The volume per atom of KI (CsCl type) as a function of the biaxial strain in the (001) plane

To determine the biaxial strain in the (001) plane at which KI (CsCl type) attains a volume per atom of 39.776 Å³, within 0.100 Å³, a series of LAK calculations was carried out in VASP 6.6.1. Only the settings 0, +1, +2 and +3 % can be examined, as the runs are restricted to these values.

The value obtained at +1 %, the starting point, is 40.404 Å³.

Because stretching a crystal usually gives it more volume, a result that is too high points to the side of the range where 0 % lies, and the run at that setting gave 39.707 Å³.

This is close enough to the target of 39.776 Å³, and the search ended after two runs.

Exactly 39.776 Å³ would correspond, by interpolation between the runs, to roughly +0.10 %.